Using the pressure to reach a given band gap for Ca2ZnN2 (I4/mmm)

At what pressure does the band gap of Ca2ZnN2 (I4/mmm) reach 0.60 eV, to within 0.02 eV? We answer this with calculations using r2SCAN in VASP. Each crystal structure was first relaxed with PBEsol, and the calculations were then performed on the relaxed structures. Calculations are possible at 0, 4, 8 and 16 GPa, but not at any setting in between.

At 8 GPa, the first calculation gives 0.76 eV. The value is too high. A second run, at 16 GPa, is needed to see which direction helps, and it gives 0.60 eV. The run at 16 GPa gives 0.60 eV, close enough to 0.60 eV. The search is complete after two runs.